# Locating the biaxial strain in the (001) plane at which TiSi2 (Fddd) attains a given density

At which biaxial strain in the (001) plane does the density of TiSi2 (Fddd) come to 3.91 g/cm³, to within 0.01 g/cm³? This question is addressed through PBE calculations carried out in VASP. Calculations can be carried out only at the following settings: 0, +0.75, +1.5 and +2.25 %.

The initial run was made at 0 % and produced 4.07 g/cm³. The value obtained so far is too high. Since stretching a crystal usually lowers its density, the next run was made at +1.5 %, which gives 3.97 g/cm³. A straight line through the last two runs reaches the target at about +2.40 %. The nearest available setting is +2.25 %, which gave 3.92 g/cm³. The result is within the tolerance, so no further runs are required.

For reference, all runs reported so far are summarised in the table below, in order of execution.

```
strain (%)	density (g/cm³)
0	4.07
1.5	3.97
2.25	3.92
```